# Screening crystals of space group Pm that contain arsenic for a target band gap

For 9 crystals of space group Pm that contain arsenic I look for a band gap of 1.362 eV, allowing 0.060 eV. The band gap is calculated in VASP 6.6.1 with LAK, one candidate after another. The structures used here had been relaxed beforehand with PBEsol, not with the method of the calculations themselves. The mean atomic mass of each candidate is already known and is listed below.

| candidate | mean atomic mass (u) |
|---|---|
| AlInSbAs | 84.62 |
| AlGa3As2P2 | 55.99 |
| In6SbAsP4 | 84.12 |
| AlInAsP | 61.92 |
| AlGaInAs3 | 72.72 |
| AlGaIn2As2P2 | 67.27 |
| Al6SbAsP4 | 40.21 |
| Al2Ga4SbAs5 | 69.10 |
| Al2AsP | 39.96 |

For crystals of space group Pm that contain arsenic, earlier results show that a smaller band gap mostly comes with a higher mean atomic mass. This guides my choice among the candidates.

The first candidate is AlGaIn2As2P2, and its band gap comes out as 1.531 eV. To bring the value down I take AlGaInAs3, whose mean atomic mass of 72.72 u is higher. It yields 1.323 eV. This run settles the question. AlGaInAs3 has a value of 1.323 eV.